The aim of this part was to find the biaxial strain in the (001) plane at which the band gap of WMoO6 (P2_1/m) reached 3.72 eV, within 0.03 eV. To answer this, calculations were run with PBE0@PBE in GPAW. For the geometry, structures that had previously been relaxed with rev-vdW-DF2 were used. Runs were possible only at the settings 0, +1, +2 and +3 %, so the calculations were limited to these values.

A first run was made at 0 %. It gave 3.28 eV. The value from the first run was too low, and that run had been made at one end of the range of settings. This left only settings on one side, and of these +1 % was run next, giving 3.50 eV.

A linear estimate from the last two runs put the target at about +2.0 %. The closest setting available was +2 %, and the run there gave 3.71 eV. The result was within the tolerance, and the search ended here after three runs.